Searching crystals of space group Amm2 for a target density

One at a time, 13 crystals of space group Amm2 are calculated with SevenNet-l3i5 in SevenNet until one shows a density of 5.31 g/cm³, within 0.20 g/cm³. Each candidate's mean atomic mass is known beforehand and appears in the table below.

```
candidate   mean atomic mass (u)
MgZnGe4O10                  33.8
Cu5AgPb2                   105.0
TiPdSi4                     44.4
KZr2BiO6                    52.7
ZrGe3O8                     36.4
Zn3GaNi3Sb                  70.5
Mn3Co4Ni                    57.4
Sr2TiSnO6                   43.8
LiTaO3                      47.2
K4Ag2SbAs                   71.1
TiV3Mn4B4                   38.6
Zr2HfGeO8                   46.8
Co2NiPt                     92.9
```

For crystals of space group Amm2, earlier results indicate that the density is mostly higher where the mean atomic mass is higher. The search uses this as a guide.

First comes Mn3Co4Ni, with a density of 9.04 g/cm³.

With the result above the target, MgZnGe4O10 is chosen for its lower mean atomic mass of 33.8 u. It gives 5.04 g/cm³.

A straight line through the last two results puts the target at a mean atomic mass of about 35.4 u. Of those left, ZrGe3O8 comes nearest (36.4 u), and it gives 5.45 g/cm³.

Since this is within the tolerance of the target value, this crystal is the one that was looked for, found after three runs.